Li6BrClO2 (P4/mmm): setting the in-plane stress by biaxial strain in the (001) plane

For Li6BrClO2 (P4/mmm), the biaxial strain in the (001) plane is varied until the in-plane stress reaches −2.53 GPa, within 0.20 GPa. Each value comes from PBEsol in SIESTA 5.4.2. Runs are restricted to -2, -1, +1 and +2 %, and no other settings can be requested.

At −1 %, the calculation gives −1.16 GPa. More stretching needs more tensile stress. With the value so far too high, the search continues at −2 %, which yields −2.45 GPa. With this result inside the tolerance, the search is complete.